Screening crystals that contain tellurium for a chosen effective hole mass

The question here is which of 11 crystals that contain tellurium has an effective hole mass of 0.582 mₑ, within 0.020 mₑ. We calculate the effective hole mass one candidate at a time with PBEsol in VASP.

From earlier calculations, we already know the minimum direct gap of each candidate:

```
candidate    structure  minimum direct gap (eV)
K3NaTe2O6          P-3                      3.8
Mg3ZnCd2Te6         Cm                      1.3
Mg7HgTe2S6        P3m1                      0.4
ZnBeTe2           P3m1                      1.8
Cd2PbTe3          P3m1                      1.1
Mg3Te2Se         I-4m2                      2.1
Cd4TeSeS2           Cm                      0.4
Mg6Te5Se          Cmmm                      0.6
Al2CdTe4         P-42m                      1.5
SnPb4Te5        I4/mmm                      0.4
LiTeH           Pmc2_1                      1.9
```

Earlier results for crystals that contain tellurium show that those with a larger minimum direct gap mostly have a larger effective hole mass, and we use this to guide the choice. We begin with SnPb4Te5. The calculation gives 0.103 mₑ. This is below the target. The next crystal is Mg3ZnCd2Te6, whose minimum direct gap of 1.3 eV is larger. It gives 0.255 mₑ. With the value below the target, LiTeH is tried next for its larger minimum direct gap of 1.9 eV. The result is 0.570 mₑ. That matches the target of 0.582 mₑ, and we can stop after three runs.